**Finding a specified band gap among crystals that contain zinc**

Aim of this experiment: find, among 11 crystals that contain zinc, one with a band gap of 1.46 eV (tolerance 0.09 eV). Method: HSE06@PBE in GPAW, one candidate after the other. Structural relaxation was done beforehand, with PBE. We already know the mean atomic mass of all candidates, as listed here.

```json
[
  {"candidate": "ZnCd3Te2S2 (Pm)", "mean atomic mass (u)": 90.2},
  {"candidate": "MgZn3Cd2O6 (Cm)", "mean atomic mass (u)": 45.1},
  {"candidate": "CaZnO2 (P3m1)", "mean atomic mass (u)": 34.4},
  {"candidate": "Mg2Zn2SeS3 (Amm2)", "mean atomic mass (u)": 44.3},
  {"candidate": "ZnAlInO4 (Imma)", "mean atomic mass (u)": 38.7},
  {"candidate": "MgZnCd4O6 (P3m1)", "mean atomic mass (u)": 52.9},
  {"candidate": "LiZnN (half-Heusler)", "mean atomic mass (u)": 28.8},
  {"candidate": "ZnHgSn2O6 (R3)", "mean atomic mass (u)": 59.9},
  {"candidate": "Zn3Cd5Se8 (Cm)", "mean atomic mass (u)": 86.9},
  {"candidate": "Mg3Zn5Te8 (Cm)", "mean atomic mass (u)": 88.8},
  {"candidate": "LiZnF3 (Cmcm)", "mean atomic mass (u)": 25.9}
]
```

Earlier results for crystals that contain zinc show that those with a higher mean atomic mass mostly have a smaller band gap. This guides the choice of the next candidate. Run 1: LiZnN, which gives 1.69 eV. Too high. The next candidate should have a higher mean atomic mass, so we take CaZnO2, whose mean atomic mass is 34.4 u. Result: 3.12 eV. Against expectation, the value for CaZnO2 moved away from the target. We keep in mind that the mean atomic mass is only a rough guide and carry on. We are above the target and go to a higher mean atomic mass: the calculation for ZnHgSn2O6, with a mean atomic mass of 59.9 u, yields 2.00 eV. Since we are above the target, we move to a higher mean atomic mass. Zn3Cd5Se8, at 86.9 u, gives 1.40 eV. The search is complete: this is the crystal we were after, found after four runs.